**Which of the crystals that contain rhodium reaches the wanted density**

The search covers 9 crystals that contain rhodium and looks for a density of 9.95 g/cm³, allowing 0.20 g/cm³. Candidates are calculated singly with PET-OMat-S, using UPET 0.3.1. For all candidates the mean atomic mass is known in advance, as the following table shows.

| candidate | structure | mean atomic mass (u) |
|---|---|---|
| MnFeRhSi | F-43m | 60.44 |
| Al8CoNiRh2Ru4 | Cmmm | 58.97 |
| TaNbRhRu5 | Pmm2 | 110.26 |
| RhRu3 | Pmm2 | 101.53 |
| NiPdRh4S8 | F-43m | 59.52 |
| PrRh3C2 | P6/mmm | 78.94 |
| Co3Ni2CuRh2 | Fmm2 | 70.44 |
| AlRh | P3m1 | 64.95 |
| Fe2CoRh | Heusler | 68.38 |

The choice is guided by earlier results for crystals that contain rhodium, where the density is mostly higher when the mean atomic mass is higher.

1. The first candidate is Al8CoNiRh2Ru4, whose density comes out as 7.43 g/cm³.
2. Since the result lies below the target, a crystal with a higher mean atomic mass is taken next: Co3Ni2CuRh2, at 70.44 u, which gives 9.77 g/cm³.

Since the result lies within the tolerance around the target of 9.95 g/cm³, this crystal is the one sought, and the search is complete.